The goal is to find the biaxial strain in the (0001) plane at which the mean nearest-neighbour distance for ZnCdSe2 (P6_3mc) comes to 2.500 Å, within 0.002 Å. I ran Stillinger-Weber calculations in LAMMPS at several settings. We can only run at -3, -1.5, 0, +1.5 and +3 %, which means the closest match among those is the best we can report.

At −1.5 %, the first calculation comes out at 2.484 Å.

The current value is too low, and stretching a crystal usually moves its atoms apart. That makes +1.5 % the sensible next step. It gave 2.504 Å.

The results at −1.5 % and +1.5 % bracket the target. Running at 0 %, between the two, gives 2.494 Å.

No setting hits the target here. 0 % and +1.5 % are neighbours, and 2.500 Å lies between their results, but neither lands within the tolerance. The closest is +1.5 %, with 2.504 Å. A straight line between the two results reaches 2.500 Å at about +0.9 %.